Which of 14 crystals of two elements has a minimum direct gap of 2.269 eV, within 0.200 eV? We calculate the minimum direct gap one candidate at a time with PBE+D3(BJ) in SIESTA. The crystal structures were relaxed beforehand with PBEsol. Here are the candidates together with their known mean atomic mass.

| candidate | structure | mean atomic mass (u) |
|---|---|---|
| Ga2O3 | C2/m | 37.49 |
| GeO2 | P4_12_12 | 34.88 |
| Al4O5 | Cmcm | 20.88 |
| SnO2 | P3_121 | 50.24 |
| Si3N4 | P31c | 20.04 |
| In2O3 | C2/m | 55.53 |
| ZnTe | wurtzite | 96.49 |
| GeO2 | rutile | 34.88 |
| CdSe | wurtzite | 95.69 |
| Si3N4 | Fd-3m | 20.04 |
| Al2O3 | C2/m | 20.39 |
| La2O3 | P-3m1 | 65.16 |
| SiC | R3m | 20.05 |
| AlP | wurtzite | 28.98 |

In earlier results for crystals of two elements, mean atomic mass and minimum direct gap mostly move in opposite directions: a higher mean atomic mass tends to mean a smaller minimum direct gap. For In2O3, the first candidate, we obtain 0.874 eV. With the result below the target, the next choice is AlP, which has a lower mean atomic mass of 28.98 u. Its result is 2.439 eV. This is close enough, so the search ends with this crystal after two runs.